To establish the strain along [010] under uniaxial stress at which the volume per atom of TiAl2Cu (Imm2) equaled 15.193 Å³ to within 0.020 Å³, a series of PBE calculations was run in Quantum ESPRESSO. Only the settings 0, +1.5, +3 and +4.5 % were available for the calculations.

The first run, at +3 %, gave 15.294 Å³. The next step followed from the fact that stretching a crystal usually gives it more volume. Given that the value so far was too high, 0 % was evaluated and produced 15.072 Å³. A linear estimate from the last two runs placed the target near +1.6 %. The run at +1.5 %, the closest available setting, yielded 15.206 Å³. The target of 15.193 Å³ was thus met within the tolerance, and no further runs were made.